Which of 10 crystals that contain arsenic has a minimum direct gap of 1.13 eV, to within 0.04 eV? We calculate the minimum direct gap with optB86b-vdW in VASP, one candidate at a time. Before these calculations, the structures were relaxed with a different method, r2SCAN.

Each candidate's mean atomic mass is already available. The table below collects these values.

| candidate | mean atomic mass (u) |
|---|---|
| Al5GaAs6 (P3m1) | 54.5 |
| Al2In3As5 (R3m) | 77.3 |
| AlIn2As2P (Imm2) | 72.9 |
| AlGa2SbAs2 (Imm2) | 73.0 |
| Ga3As2P (Cmc2_1) | 65.0 |
| B6AsN5 (Cm) | 17.5 |
| LiAsO3 (R-3) | 26.0 |
| Al6Sb2AsP3 (P3m1) | 47.8 |
| Ga3AsP2 (P3m1) | 57.7 |
| Al3Ga5As8 (Cm) | 64.3 |

For crystals that contain arsenic, earlier results suggest that mean atomic mass and minimum direct gap mostly move in opposite directions. A candidate with a higher mean atomic mass is therefore likely to have a smaller minimum direct gap, and we choose accordingly.

We begin with AlIn2As2P, for which the calculation gives 0.50 eV. The value lies below the target. Moving to a lower mean atomic mass, we calculate Al3Ga5As8, whose mean atomic mass is 64.3 u, and get 0.79 eV. Joining the last two results by a straight line, we expect the target at a mean atomic mass near 54.2 u. The closest remaining candidate is Al5GaAs6 (54.5 u), which gives 1.29 eV. The last two results, joined by a straight line, reach the target at a mean atomic mass of roughly 57.6 u. Ga3AsP2, with 57.7 u, is the nearest candidate left, and its result is 1.15 eV. This value is within the tolerance, so this crystal is the one we wanted.